Using MACE with MACE-MPA-0, the substitution energy was computed candidate by candidate to find which of 11 nitrogen-doped crystals comes to 1.9 eV within 0.3 eV.

From earlier calculations, the change in volume per atom is already known for every candidate. These values are collected below.

| candidate | crystal structure | defect | change in volume (%) |
|---|---|---|---|
| ZrC | rock salt | N-doped, cell of 32 atoms | -0.554 |
| Ba2TiNbO6 | P4/mmm | N-doped, cell of 40 atoms | 1.290 |
| InP | rock salt | N-doped, cell of 32 atoms | -1.162 |
| GeO2 | P3_121 | N-doped, cell of 27 atoms | 2.089 |
| Mg2ZnCdO4 | P4/mmm | N-doped, cell of 32 atoms | -0.476 |
| Cu7AgO4 | P2/m | N-doped, cell of 24 atoms | -0.102 |
| AlInCu2O4 | P2/m | N-doped, cell of 32 atoms | 0.378 |
| NbVC2 | P-6m2 | N-doped, cell of 36 atoms | -0.338 |
| CsOs2O6 | Fd-3m | N-doped, cell of 36 atoms | 0.204 |
| Zr2HfTiO8 | I-42m | N-doped, cell of 24 atoms | 1.084 |
| Ti3SiC2 | P6_3/mmc | N-doped, cell of 48 atoms | -0.106 |

In earlier results for nitrogen-doped crystals, a larger change in volume per atom usually came with a higher substitution energy. Candidates were selected with this in mind.

First in line is N-doped ZrC, yielding -2.0 eV.

Since the value is below the target, the next choice is N-doped Ba2TiNbO6, whose change in volume per atom is larger at 1.290 %. The result is 3.2 eV.

The linear estimate based on the last two results is a change in volume per atom of about 0.829 %. Of the candidates not yet calculated, N-doped Zr2HfTiO8 (1.084 %) lies nearest and yields 4.7 eV.

Contrary to the rule of thumb, the value for N-doped Zr2HfTiO8 lies further from the target, which indicates that the change in volume per atom alone does not decide the outcome. As the value is above the target, N-doped CsOs2O6 is chosen next for its smaller change in volume per atom of 0.204 %, and it gives 2.1 eV.

The search thus ends with this crystal, which meets the target within the tolerance.